## Picking a crystal from the crystals that contain tungsten by its minimum direct gap

I want to find which of 14 crystals that contain tungsten has a minimum direct gap of 0.734 eV, within 0.060 eV. I calculate the minimum direct gap for one candidate at a time with r2SCAN+rVV10 in VASP 6.6.1. The structures are not relaxed at this level. I took them from a rev-vdW-DF2 relaxation done beforehand. Known beforehand for all candidates: the mean atomic mass, as follows.

| candidate | mean atomic mass (u) |
|---|---|
| WSe3 (P4/mbm) | 105.2 |
| HfWO5 (Pmc2_1) | 63.2 |
| WMoSeS3 (Pm) | 75.8 |
| WMo3Se8 (Imm2) | 92.0 |
| WMoTeSe3 (P3m1) | 107.4 |
| W2SeS3 (Cm) | 90.5 |
| WMoS4 (P-6m2) | 68.0 |
| WCl2O2 (Pmc2_1) | 57.3 |
| WMoO6 (Pm) | 47.0 |
| WS2 (P6_3/mmc) | 82.7 |
| WMoS4 (P-3m1) | 68.0 |
| CrWO6 (P2_1/m) | 41.5 |
| W2Mo2Te5Se3 (P3m1) | 119.5 |
| WMo3Te8 (P-6m2) | 124.4 |

Previous results for crystals that contain tungsten link a higher mean atomic mass with a smaller minimum direct gap in most cases, and I choose the next candidate with that in mind.

For WMoS4 (P-3m1), the first candidate, the result is 1.600 eV.

Above target. Next candidate: WMoTeSe3, mean atomic mass 107.4 u, which is higher. It gives 0.686 eV.

This is within tolerance, so the search ends here after two runs.